Calculations with PBEsol, performed in VASP, are used to find the thickness of a film with (010) faces at which VW (Cmmm) has a density of states near the Fermi level of 1.114 states/eV per atom, allowing a deviation of 0.030 states/eV per atom. Calculations are available only at the settings 4.4, 6.6, 8.8 and 11 Å.

The first run, at 4.4 Å, gives 1.396 states/eV per atom. First run: extreme setting, value too high. Only the settings on one side remain, so 8.8 Å comes next. Result: 0.894 states/eV per atom. The target lies between the results at 4.4 Å and 8.8 Å, so the next run is made at 6.6 Å, between the two. It gives 1.124 states/eV per atom. This is close enough to the target of 1.114 states/eV per atom, and the search stops.